How the biaxial strain in the (10-10) plane can be chosen to give Ga3As2P (P6_3mc) a set density

Our aim is to find the biaxial strain in the (10-10) plane at which Ga3As2P (P6_3mc) has a density of 4.80 g/cm³, within 0.01 g/cm³. To this end we carry out a series of PET-MAD-S 1.6 calculations in UPET. The only settings at which we can run the calculation are -0.8, 0, +0.8 and +1.6 %.

The search opens with a run at -0.8 %, which gives 4.97 g/cm³. To correct a value that is too high, we use the fact that stretching a crystal usually lowers its density. It points to 0 % as the next setting, for which we find 4.92 g/cm³.

By a linear estimate from the last two runs, the target should lie at about +1.92 %. The run at +1.6 %, the nearest setting available, gives 4.80 g/cm³. That falls within the tolerance, so no further runs are needed, and the search is complete after three runs.